Problem: which of the 11 crystals that contain platinum has a shear modulus of 66.76 GPa, to within 2.00 GPa? The shear modulus is calculated with SevenNet-0 in SevenNet, one candidate at a time.

For reference, earlier calculations provide the formation energy of every candidate:

```
candidate    structure  formation energy (eV/atom)
PtIrSi2         P2_1/m                      -0.706
CoPt3Si4        P2_1/m                      -0.659
Fe2Ni2PdPt3       Pmm2                      -0.087
Co2NiPt           Pmmm                      -0.014
Co6PdPtSi8          R3                      -0.552
MnFeNiPt          P2/m                      -0.028
Ni3PtSi2         P-3m1                      -0.564
PtRuSiGe        Pmn2_1                      -0.572
Co2NiPtSi4          Pm                      -0.597
CoNi2Pt           Pmmm                      -0.018
Pt2SiGe         Pmn2_1                      -0.609
```

Among crystals that contain platinum, a higher formation energy has mostly gone with a higher shear modulus in earlier results, and we use this to choose.

Candidate 1 is CoPt3Si4, with a shear modulus of 34.96 GPa. Since the value falls short of the target, we choose a higher formation energy: Fe2Ni2PdPt3 (-0.087 eV/atom), which gives 58.37 GPa. The result is too low, so a crystal with a higher formation energy comes next: CoNi2Pt, with a formation energy of -0.018 eV/atom. It gives 69.72 GPa. Linearly, the target corresponds to a formation energy of about -0.036 eV/atom. Among the remaining crystals, MnFeNiPt, with -0.028 eV/atom, is nearest. It gives 65.87 GPa. The result agrees with the target of 66.76 GPa within the tolerance, so this is the crystal sought.